**Search of crystals that contain sulfur for a wanted density of states near the Fermi level**

For 10 crystals that contain sulfur, the aim was to find one with a density of states near the Fermi level of 0.27 states/eV per atom, within 0.02 states/eV per atom. The density of states near the Fermi level was obtained one candidate at a time, with LDA in CP2K. Below, each candidate is given with its mean atomic mass, which was known in advance.

| candidate | mean atomic mass (u) |
|---|---|
| Co2SeS (P4mm) | 57.22 |
| TiMoSeS (P3m1) | 63.71 |
| MoSnSe2S2 (P3m1) | 72.79 |
| Hg2SeS (R-3m) | 128.05 |
| LaFeAsS (P4/nmm) | 75.43 |
| KCu4S3 (P4/mmm) | 48.68 |
| MnS (rock salt) | 43.50 |
| HgPbSeS (P4/mmm) | 129.71 |
| CrS2 (CdI2 type) | 38.71 |
| Cd4SnS5 (R-3m) | 72.86 |

For crystals that contain sulfur, a higher mean atomic mass has been found in earlier results to go mostly with a lower density of states near the Fermi level. The choice was guided by this. The first calculation was done for LaFeAsS and gave a density of states near the Fermi level of 0.43 states/eV per atom. To bring the result down, Hg2SeS was taken next, as its mean atomic mass of 128.05 u is higher. It gave 0.47 states/eV per atom. The rule of thumb did not hold for Hg2SeS: its result lies further from the target. So more than the mean atomic mass counts, and further candidates were calculated. To bring the result down, HgPbSeS was taken next, as its mean atomic mass of 129.71 u is higher. It gave 0.27 states/eV per atom. With this value the target of 0.27 states/eV per atom is reached within the tolerance, and this crystal was taken as the answer after three runs.